### Search over the biaxial strain in the (100) plane for a target volume per atom of Si2GeO6 (C222)

For Si2GeO6 (C222), the biaxial strain in the (100) plane was varied to bring the volume per atom to 15.18 Å³, within 0.03 Å³. Each run was a PET-OMat-S+D3(BJ) calculation in UPET. For this question, the available settings were 0, +1.2, +2.4 and +3.6 %, and each run used one of these values.

The search began at 0 %, with a result of 14.69 Å³.

At this point the value was too low. From physics, stretching a crystal usually gives it more volume. Following this, +1.2 % was run next and gave 14.87 Å³.

A linear estimate based on the last two runs gave about +3.3 %. The run at the nearest available setting, +3.6 %, gave 15.20 Å³.

As this was close enough to 15.18 Å³, the search was finished.

The following table summarises the runs described above in the order in which they were performed.

```
strain (%)	volume per atom (Å³)
0	14.69
1.2	14.87
3.6	15.20
```